Which of 10 crystals of space group R-3m has a minimum direct gap of 7.86 eV, within 0.07 eV, is examined here with r2SCAN+D3(BJ) in VASP 6.6.1, the minimum direct gap being calculated for one candidate at a time. Values of the mean nearest-neighbour distance are available from earlier calculations for all candidates and are collected in the table below.

| candidate | mean nearest-neighbour distance (Å) |
|---|---|
| Bi2Se3 | 2.90 |
| ZrS2 | 2.56 |
| HgBr2 | 2.83 |
| GaAgO2 | 2.02 |
| LiAlO2 | 1.95 |
| Bi2S3 | 2.77 |
| AlTe | 2.61 |
| ZnGa2S4 | 2.27 |
| Bi2Te3 | 3.10 |
| La2GeCl2 | 2.97 |

In earlier results for crystals of space group R-3m, crystals with a larger mean nearest-neighbour distance were mostly found to have a smaller minimum direct gap, and this was taken into account in choosing the next candidate. The first crystal examined is HgBr2, and its minimum direct gap is 2.12 eV. This result is too low, so a crystal with a smaller mean nearest-neighbour distance is taken next: GaAgO2, with a mean nearest-neighbour distance of 2.02 Å. It gives 2.35 eV. The result lies below the target. Accordingly, LiAlO2, whose mean nearest-neighbour distance of 1.95 Å is smaller, is calculated next and gives 7.90 eV. The target of 7.86 eV is reached within the tolerance, and the search was completed after three runs with this crystal.